At what strain along [1-100] under uniaxial stress does the density of Al2Ga3Sb5 (R3m) reach 5.13 g/cm³, to within 0.01 g/cm³? In this example we answer that question with LDA calculations in CP2K. Each calculation has to use one of the settings listed here: -1.5, 0, +1.5 and +3 %.

Our first calculation is at +3 %. The result is 5.08 g/cm³.

At the moment the value is too low. It helps to recall that stretching a crystal usually lowers its density. Following this, we choose 0 %, and the result is 5.17 g/cm³.

If we draw a straight line through the last two results, it meets the target at roughly +1.3 %. We therefore run at +1.5 %, the closest available setting, and get 5.13 g/cm³.

This is near enough to 5.13 g/cm³, so we stop after three runs.